Here, 10 crystals of two elements are candidates. One of them should have a transverse speed of sound of 2.4 km/s, within 0.2 km/s. The candidates are calculated one by one with vdW-DF-cx, using VASP. The table below gives the known mean atomic mass of every candidate.

```
candidate,structure,mean atomic mass (u)
NaIn3,Cu3Au type,91.86
FeMo,CsCl type,75.90
GaP,zinc blende,50.35
SnC7,P-43m,25.35
VC,rock salt,31.48
GaAs,zinc blende,72.32
GaSb,zinc blende,95.74
NbC,rock salt,52.46
MoSb,CsCl type,108.86
GaN,zinc blende,41.87
```

Earlier results are available for crystals of two elements. They show that those with a higher mean atomic mass mostly have a lower transverse speed of sound, and the candidates are chosen accordingly.

A first calculation is made for GaN. It gives 4.2 km/s.

The value is too high. The next candidate, FeMo, has a higher mean atomic mass (75.90 u). For it, 2.5 km/s is obtained.

This crystal is accordingly the one looked for, and no further crystals are examined.